Calculations with PBEsol (SIESTA) were run on one candidate after the other to find which of 13 crystals of four elements has a maximum zone-centre phonon frequency without LO shift of 117.8 cm⁻¹, with a tolerance of 20.0 cm⁻¹.

Listed below is the volume per atom for each candidate, as known from earlier calculations.

```json
[
  {"candidate": "TlAgGeF6", "structure": "F-43m", "volume per atom (Å³)": 17.2},
  {"candidate": "SrHf2PbO6", "structure": "Fm-3m", "volume per atom (Å³)": 13.9},
  {"candidate": "ZnAlInO4", "structure": "R3m", "volume per atom (Å³)": 11.9},
  {"candidate": "Ti3VSi2Ge2", "structure": "Pmmm", "volume per atom (Å³)": 14.6},
  {"candidate": "Li2AlPTe", "structure": "P4/mmm", "volume per atom (Å³)": 19.5},
  {"candidate": "InGeBiTe4", "structure": "I-4m2", "volume per atom (Å³)": 31.5},
  {"candidate": "ZrHfSi2O8", "structure": "I-4m2", "volume per atom (Å³)": 10.8},
  {"candidate": "LiTlGeF6", "structure": "F-43m", "volume per atom (Å³)": 14.5},
  {"candidate": "Bi2SeCl2O", "structure": "P-4m2", "volume per atom (Å³)": 22.8},
  {"candidate": "ZnGa4CdO8", "structure": "F-43m", "volume per atom (Å³)": 11.1},
  {"candidate": "Li2TaSbO6", "structure": "R3", "volume per atom (Å³)": 10.6},
  {"candidate": "CuSnPF", "structure": "P4/mmm", "volume per atom (Å³)": 17.1},
  {"candidate": "SrSn2PbO6", "structure": "P4/mmm", "volume per atom (Å³)": 13.8}
]
```

Earlier results for crystals of four elements show that those with a larger volume per atom mostly have a lower maximum zone-centre phonon frequency without LO shift. This trend guided the choice of candidates. To begin, LiTlGeF6 is taken, giving a maximum zone-centre phonon frequency without LO shift of 548.8 cm⁻¹. Too high. A crystal with a larger volume per atom is chosen, Bi2SeCl2O (22.8 Å³), and gives 254.0 cm⁻¹. As the value is above the target, InGeBiTe4 is chosen next for its larger volume per atom of 31.5 Å³, and it gives 121.1 cm⁻¹. Because this result lies within the tolerance, this crystal is the one sought, identified after three runs.